Locating a specified band gap among crystals of space group P31m that contain nitrogen

Among 11 crystals of space group P31m that contain nitrogen, the search looks for one with a band gap of 3.125 eV, within 0.100 eV. Each candidate is calculated separately with PBEsol in ABINIT 10.8.3. For all candidates, the mean atomic mass is known beforehand:

```json
[
  {"candidate": "Al9Ga2InN12", "mean atomic mass (u)": 28},
  {"candidate": "Al9GaIn2N12", "mean atomic mass (u)": 30},
  {"candidate": "Y2Ga3InN6", "mean atomic mass (u)": 49},
  {"candidate": "AlGa9In2N12", "mean atomic mass (u)": 44},
  {"candidate": "In6AsN5", "mean atomic mass (u)": 69},
  {"candidate": "Ga3B2SbAs3N3", "mean atomic mass (u)": 52},
  {"candidate": "Ga6AsN5", "mean atomic mass (u)": 47},
  {"candidate": "Ga3In2SbAs3N3", "mean atomic mass (u)": 69},
  {"candidate": "Al2InB3N6", "mean atomic mass (u)": 24},
  {"candidate": "Al2Ga9InN12", "mean atomic mass (u)": 40},
  {"candidate": "Al2Ga3SbAs3N3", "mean atomic mass (u)": 54}
]
```

Earlier results for crystals of space group P31m that contain nitrogen show that those with a higher mean atomic mass mostly have a smaller band gap. The search uses this to choose the next candidate. The first candidate is Ga3B2SbAs3N3, with a band gap of 0.000 eV. To raise the result, the search moves to a lower mean atomic mass, choosing Al2InB3N6 (24 u). Its result is 3.098 eV. This crystal is the one that was looked for, and the search ends after two runs.